### Finding the biaxial strain in the (001) plane that gives Ni2Pt2SiGe3 (Pm) a chosen strain normal to the plane

Using PBEsol in VASP, we look for the biaxial strain in the (001) plane that brings the strain normal to the plane of Ni2Pt2SiGe3 (Pm) to -1.858 %, within 0.200 %. Calculations are available at -2, -1, +1 and +2 % and at no other settings.

We start at +2 %. This gives -2.312 %. To correct a value that is too low, we use the fact that a crystal that is stretched in a plane usually gets thinner across it. This leads to -1 %, and the run gives 1.218 %. The target lies between the results at -1 % and +2 %, so the next run is at +1 %, between the two. It gives -1.173 %. Here the search stops without success. The results for the neighbouring settings +1 % and +2 % fall on opposite sides of -1.858 %, and both miss the tolerance. The closer one is +2 %, at -2.312 %. A straight-line estimate between them gives about +1.6 %.